### How the isotropic strain can be chosen to give Nb2O5 (C2/m) a set volume per atom

We now ask at which isotropic strain the volume per atom of Nb2O5 (C2/m) reaches 13.51 Å³, to within 0.03 Å³, and we answer this with calculations using PBEsol in the unnamed plane-wave code. The only settings at which we can run the calculation are -1.3, -0.98, -0.55 and 0 %.

The first run, at 0 %, gives 13.90 Å³. We know that a stretched lattice has more volume per atom. With the current value too high, this points us toward -0.98 %, and the run there gives 13.50 Å³. The result therefore lies close enough to the target of 13.51 Å³, and we stop after two runs.